The aim is to find, among 10 crystals that contain germanium, one with a band gap of 1.0 eV (tolerance 0.1 eV). Candidates are calculated one by one using LDA in FLEUR. All structures were relaxed with HSE06 in an earlier step, and were not relaxed again for these calculations. Each candidate's mean atomic mass, known in advance, is as follows.

| candidate | mean atomic mass (u) |
|---|---|
| Cd2SiGeAs2P2 (P1) | 67.2 |
| CdGeP2 (I-42d) | 61.7 |
| TiZn2GeO6 (R3) | 34.7 |
| TiNiGe (half-Heusler) | 59.7 |
| Ca2GeO4 (I4/mmm) | 31.0 |
| Sc2Ge2O7 (C2/m) | 31.6 |
| Zn2GeSnO6 (R3) | 41.8 |
| MgGeAs2 (I-42d) | 61.7 |
| MgZnGe2As4 (I-4) | 66.8 |
| MgGeAsP (I2_12_12_1) | 50.7 |

Among crystals that contain germanium, a higher mean atomic mass has mostly gone with a smaller band gap in earlier results. The search used this as a guide.

Ca2GeO4 is calculated first and gives 3.2 eV.

To bring the value down, a candidate with a higher mean atomic mass is needed. MgGeAsP, whose mean atomic mass is 50.7 u, gives 1.1 eV.

As this is close enough to the target of 1.0 eV, no further crystals were examined.